Among 9 crystals that contain gallium, we look for a Debye temperature of 790.41 K, within 10.00 K. The Debye temperature of each candidate is calculated in turn, with MACE-MPA-0 in MACE 0.3.16. The mean atomic mass of all candidates is known beforehand and is given in the table.

```json
[
  {"candidate": "Gd3GaO6 (R3)", "mean atomic mass (u)": 63.75},
  {"candidate": "Ga3InN4 (Cm)", "mean atomic mass (u)": 47.50},
  {"candidate": "YGaO3 (Pnma)", "mean atomic mass (u)": 41.33},
  {"candidate": "NaGa2AgSe4 (I-4)", "mean atomic mass (u)": 73.27},
  {"candidate": "Y4GaAgHg2 (R-3m)", "mean atomic mass (u)": 116.80},
  {"candidate": "GaIn4Sb4As (Cm)", "mean atomic mass (u)": 109.10},
  {"candidate": "La2GaCu (P4/mmm)", "mean atomic mass (u)": 102.77},
  {"candidate": "Sc5GaN6 (C2/m)", "mean atomic mass (u)": 31.55},
  {"candidate": "ZnGaCuIr (I-4m2)", "mean atomic mass (u)": 97.72}
]
```

Among crystals that contain gallium, a higher mean atomic mass has mostly gone with a lower Debye temperature in earlier results. This tells us where to look first.

The first candidate is Ga3InN4, and its Debye temperature comes out as 520.83 K. Since we are below the target, we move to a lower mean atomic mass. The candidate is Sc5GaN6 (31.55 u), and it gives 787.35 K. This crystal is the one we were looking for, since its result lies within the tolerance of the target.